# Locating a crystal with a chosen bulk modulus among crystals of space group Cm

Using PET-OMAD-S in UPET 0.3.1, we went through 10 crystals of space group Cm one candidate at a time, looking for one with a bulk modulus of 95.25 GPa, within 9.00 GPa.

Each candidate's mean nearest-neighbour distance is already available from earlier calculations, and we list these values here.

| candidate | mean nearest-neighbour distance (Å) |
|---|---|
| ZrHf3Si8 | 2.556 |
| Y2Sc3AlN6 | 2.156 |
| PdPtSiGe | 2.465 |
| Si3Ge7C2 | 2.188 |
| Al7InAs3P5 | 2.392 |
| Sc3AlInN5 | 2.158 |
| Li3V3SeS5 | 2.357 |
| Ta3W3C5 | 2.161 |
| Al6Sb3AsP2 | 2.461 |
| Ta5VN6 | 2.061 |

We are guided by earlier results for crystals of space group Cm, in which a larger mean nearest-neighbour distance mostly came with a lower bulk modulus.

For Li3V3SeS5, the first candidate, we obtain 71.86 GPa. Being below the target, this calls for a candidate with a smaller mean nearest-neighbour distance. Si3Ge7C2, at 2.188 Å, gives 92.00 GPa. That result lies within the tolerance, which makes this crystal the one sought. The search took two runs in total.